Using PBEsol calculations in CP2K 2026.2, one crystal at a time, we look among 12 crystals that contain chlorine for an effective hole mass of 0.33 mₑ, within 0.06 mₑ. We start from structures that had already been relaxed with r2SCAN.

From earlier calculations we have the band gap for each candidate. These values are shown below.

| candidate | structure | band gap (eV) |
|---|---|---|
| Cs2InAgCl2F4 | I4/mmm | 1.972 |
| Rb2Au2I3Cl3 | P1 | 0.374 |
| Cs2TeICl5 | I4mm | 2.165 |
| RbAuCl3 | C2/m | 0.805 |
| Rb3W2Cl9 | P6_3/mmc | 1.244 |
| Cs2TeI3Cl3 | Fmm2 | 1.610 |
| Rb2AgBiCl6 | Fm-3m | 1.585 |
| CsAlBr2Cl2 | R3m | 0.832 |
| Rb2AgSbCl6 | Fm-3m | 1.119 |
| Rb2Au2ICl5 | P1 | 0.551 |
| Cs2InAgClF5 | I4mm | 1.790 |
| Rb2YAgCl6 | Fm-3m | 3.414 |

The search is guided by a trend seen in earlier results for crystals that contain chlorine. In these, the ones with a larger band gap mostly have a larger effective hole mass as well.

The first candidate is Rb2Au2I3Cl3, and its effective hole mass comes out as 0.19 mₑ. We are below the target and therefore move to a larger band gap. For Rb2Au2ICl5, at 0.551 eV, we find 0.27 mₑ. We have therefore found the crystal we were looking for, after two runs in total.